### Target refractive index at 589 nm with excitons: a search through crystals that contain oxygen

Goal: among 10 crystals that contain oxygen, a crystal with a refractive index at 589 nm with excitons of 2.09 (within 0.01). Each candidate was run singly with HSE06+BSE in VASP 6.6.1. Geometry: relaxed with r2SCAN prior to the calculations recorded here. Listed below is the mean atomic mass of each candidate, known in advance.

| candidate | structure | mean atomic mass (u) |
|---|---|---|
| VInO4 | Cmcm | 38.29 |
| SiGeSn2O8 | Cmmm | 38.84 |
| Ba2GeO4 | I4/mmm | 58.76 |
| HfGeO4 | Pmn2_1 | 52.52 |
| KAlC2O6 | R-3 | 18.61 |
| TiZnO3 | R-3 | 32.25 |
| TaNbIn2O8 | P2 | 52.62 |
| ZrHfO4 | Pmmn | 55.62 |
| Ca2SiO4 | I4/mmm | 24.61 |
| Ba2ScTaO6 | Fm-3m | 59.66 |

The next candidate was chosen using earlier results for crystals that contain oxygen, in which a higher mean atomic mass mostly came with a higher refractive index at 589 nm with excitons.

The first crystal calculated was Ba2ScTaO6, with a result of 2.20.

Above target, so the search went to HfGeO4, whose mean atomic mass of 52.52 u is lower. Result: 2.08.

The value fell within the tolerance, so the search ended with this crystal.